I looked for a crystal among 13 crystals of the CsCl type that contain silver with a lattice parameter a of 3.27 Å within 0.02 Å, calculating one candidate at a time with PET-OMAD-S in UPET 0.3.1.

The candidates and their known mean atomic masses are as follows.

```
candidate  mean atomic mass (u)
CdAg                      110.1
AgRu                      104.5
LaAg                      123.4
YAg                        98.4
GaAg                       88.8
ScAg                       76.4
AgSn                      113.3
InAg                      111.3
AlAg                       67.4
NbAg                      100.4
ZnAg                       86.6
LiAg                       57.4
MgAg                       66.1
```

For crystals of the CsCl type that contain silver, earlier results show a larger lattice parameter a mostly in those with a higher mean atomic mass. The search follows this. The search begins with ScAg, whose lattice parameter a is 3.38 Å. Since the value is too high, the next choice is MgAg, whose mean atomic mass is lower at 66.1 u. The result is 3.28 Å. So this crystal is the one that was wanted, and no further candidates need to be checked.